On the biaxial strain in the (0001) plane required for a chosen density in Mg (hcp)

This study identifies, by calculation, the biaxial strain in the (0001) plane required for the density of Mg (hcp) to equal 1.734 g/cm³ within 0.005 g/cm³. All runs use PW91 as implemented in Quantum ESPRESSO. Runs are available exclusively at -2, -1, 0, +1 and +2 %, and no intermediate settings were examined.

At 0 %, the first run returns 1.762 g/cm³. The result to date is too high. It is established that stretching a crystal usually lowers its density, so the search continues with +2 %, for which a value of 1.708 g/cm³ is obtained. A linear estimate from the two latest runs gives approximately +1.0 %. Running at the nearest available setting, +1 %, yields 1.735 g/cm³. The result agrees with 1.734 g/cm³ to within the tolerance, so the search ends here, after three runs in total.